Target: degree of spin polarisation near the Fermi level = 47 % ± 2 %. Candidates: 10 crystals of space group P2/m. Method: PBE in GPAW, one candidate per run. Structures: relaxed with PBEsol prior to these calculations. For every candidate the mean atomic mass is available in advance:

\begin{tabular}{lr}
\hline
candidate & mean atomic mass (u) \\
\hline
MnReS4 & 61.6 \\
CoNiPd2 & 82.6 \\
VFeB8 & 19.3 \\
ZrTi2CrN4 & 36.9 \\
VPtTe4 & 126.1 \\
Fe4Ni5Pt & 71.2 \\
CoNi2Cu & 60.0 \\
VBiTe4 & 128.4 \\
MnFe2Ni3 & 57.1 \\
MnFeB8 & 19.7 \\
\hline
\end{tabular}

In earlier results for crystals of space group P2/m, the degree of spin polarisation near the Fermi level mostly rises with the mean atomic mass: a higher mean atomic mass goes with a higher degree of spin polarisation near the Fermi level. The candidates are chosen accordingly.

ZrTi2CrN4 is calculated first. Its degree of spin polarisation near the Fermi level is 3 %. Too low. Next: CoNiPd2, with a higher mean atomic mass (82.6 u). Result: 77 %. From a straight line through the two latest results, the mean atomic mass sought is about 64.1 u, so MnReS4, whose mean atomic mass of 61.6 u is nearest among those remaining, is calculated next. It gives 15 %. A linear estimate gives about 72.4 u for the mean atomic mass required. Among the candidates not yet calculated, Fe4Ni5Pt is closest at 71.2 u. Its result is 46 %. The tolerance is met, and this crystal is the one looked for. The search took four runs.